### The volume per atom of TaNbVN3 (P3m1) as a function of pressure

The question here: at what pressure does the volume per atom of TaNbVN3 (P3m1) reach 9.617 Å³, within 0.030 Å³? We answer it with PBEsol calculations in VASP 6.6.1. Only the settings 0, 3, 6 and 12 GPa can actually be computed here.

We start at 0 GPa and get 9.860 Å³. So far the result is too high. We know that pressure lowers the volume per atom. That points us to 3 GPa, and this run gives 9.773 Å³.

Drawing a straight line through the last two results, we expect the target at about 8.4 GPa. At 6 GPa, the nearest setting we can use, the result is 9.691 Å³. That step went the right way but not far enough, so we go further, to 12 GPa. It gives 9.537 Å³. Neither 6 GPa nor 12 GPa gives a result within the tolerance, although the target of 9.617 Å³ lies between them. Of the two, 6 GPa comes closest with 9.691 Å³. Drawing a straight line between the two results, we would reach the target at about 8.9 GPa.

For reference, every run from this section is collected in the following table, from first to last.

```
pressure (GPa)  volume per atom (Å³)
0                              9.860
3                              9.773
6                              9.691
12                             9.537
```